**Tuning the maximum zone-centre phonon frequency without LO shift of ZnS (wurtzite) through the biaxial strain in the (0001) plane**

At which biaxial strain in the (0001) plane does the maximum zone-centre phonon frequency without LO shift of ZnS (wurtzite) reach 479 cm⁻¹, within 1 cm⁻¹? Calculations with Stillinger-Weber in LAMMPS should answer this. Calculations can be done at -2, -1, 0, +1 and +2 % and at no other setting.

The search begins at 0 %, with a result of 473 cm⁻¹. The value is below the target. To see which way the setting acts, we try −2 % and get 483 cm⁻¹. Drawing a straight line through the last two results gives roughly −1.2 %. The nearest setting we can use is −1 %, and it gives 479 cm⁻¹. That is within the tolerance, so the search stops here.